We search 11 crystals of three elements for one with an effective hole mass of 2.010 mₑ within 0.100 mₑ, calculating effective hole mass with LDA in VASP 6.6.1 for one candidate at a time. Input structures were relaxed with PBE in a separate step. For each candidate, the minimum direct gap is available from earlier calculations and is given in the table below.

| candidate | structure | minimum direct gap (eV) |
|---|---|---|
| Zr3TiSe8 | Amm2 | 0.623 |
| Al2AsP | Cm | 1.693 |
| ZrS2O6 | Pa-3 | 3.382 |
| MgBe3O4 | P3m1 | 4.581 |
| TlGeI3 | P2_1/m | 1.962 |
| ScAlP2 | P3m1 | 1.659 |
| TiSi2O6 | C222 | 4.121 |
| Na2SeO | P31m | 1.035 |
| Al3InO6 | Cm | 2.521 |
| ZnCd4Se5 | Imm2 | 0.311 |
| In2SiO5 | Pnma | 2.044 |

Among crystals of three elements, previous calculations indicate that those with a larger minimum direct gap mostly have a larger effective hole mass, which is used to select the next candidate.

1. The first calculation, for In2SiO5, yields 3.810 mₑ.
2. The next candidate, Zr3TiSe8, has a smaller minimum direct gap of 0.623 eV, chosen because the last result was too high. Its result is 0.251 mₑ.
3. The last two points, taken as linear, give a minimum direct gap of about 1.325 eV for the target. The nearest remaining candidate, Na2SeO with 1.035 eV, gives 2.091 mₑ.

As this result lies within tolerance of the target value, this crystal is the one sought.